Al3B4N7 (Cm): solving for the pressure that yields a given lattice parameter b

Goal of this workflow: a lattice parameter b of 5.9757 Å (within 0.0400 Å) for Al3B4N7 (Cm), reached by adjusting the pressure. Each run is an r2SCAN+rVV10 calculation in VASP. The settings available for a run are 0, 2, 4, 6 and 8 GPa, and nothing in between.

We start at 0 GPa and get 6.4496 Å. The result so far is too high. Since pressure usually shortens the lattice parameters, the next run moves to 2 GPa, which gives 6.1625 Å. From the last two runs, a linear estimate lands at about 3.3 GPa. The closest setting we have is 4 GPa. There the value is 5.9630 Å. That is close enough to 5.9757 Å, and the search ends after three runs.

The runs described above are collected below in the order they were made.

| pressure (GPa) | b (Å) |
|---|---|
| 0 | 6.4496 |
| 2 | 6.1625 |
| 4 | 5.9630 |